## Crystals that contain hydrogen: search by bulk modulus

We search 11 crystals that contain hydrogen for one with a bulk modulus of 43.35 GPa, within 4.00 GPa, and calculate each candidate in turn with PBEsol in VASP. We start from the mean nearest-neighbour distance of each candidate, which earlier calculations provide. These values appear in the table below.

| candidate | mean nearest-neighbour distance (Å) |
|---|---|
| Cs3KH4 (Pm-3m) | 3.074 |
| Lu3TiH8 (Pm-3m) | 1.993 |
| K2HBr (P4/mmm) | 3.146 |
| Na4HF3 (Pm-3m) | 2.329 |
| Na4HI3 (Pm-3m) | 3.120 |
| Li4HI3 (Pm-3m) | 2.851 |
| Mg3BiH3 (Pm-3m) | 2.642 |
| LiNi3H4 (Pm-3m) | 1.829 |
| MgH2 (rutile) | 1.925 |
| Ca3Ga3GeSn2H3 (R3) | 2.112 |
| Li2PdH4 (I4/mmm) | 1.796 |

Among crystals that contain hydrogen, a larger mean nearest-neighbour distance mostly goes with a lower bulk modulus, according to earlier results. This guides which candidate we try.

1. For Li4HI3, the first candidate, we get 22.76 GPa.
2. Since the value is too low, we try Mg3BiH3, which has a smaller mean nearest-neighbour distance (2.642 Å). It gives 37.21 GPa.
3. The result is too low. Next comes Na4HF3, whose mean nearest-neighbour distance is smaller at 2.329 Å, and it yields 42.56 GPa.

This crystal matches the target of 43.35 GPa, and the search ends.